# Biaxial strain in the (0001) plane needed for a chosen strain normal to the plane in Ga2PN (P3m1)

At what biaxial strain in the (0001) plane does the strain normal to the plane of Ga2PN (P3m1) reach −0.64 %, within 0.10 %? Calculations with PBE in VASP 6.6.1 were used to find out. Calculations are available only at the following settings: -3, -1.5, +1.5 and +3 %.

A first calculation at −3 % yields 1.43 %. The value so far is too high. Since a crystal that is stretched in a plane usually gets thinner across it, the next setting to try is −1.5 %, which gives 0.69 %.

A straight-line estimate through the last two runs lands at about +1.2 %. Since +1.5 % is the nearest available setting, that was run next, giving −0.64 %. That meets the target within the tolerance, which ends the search after three runs.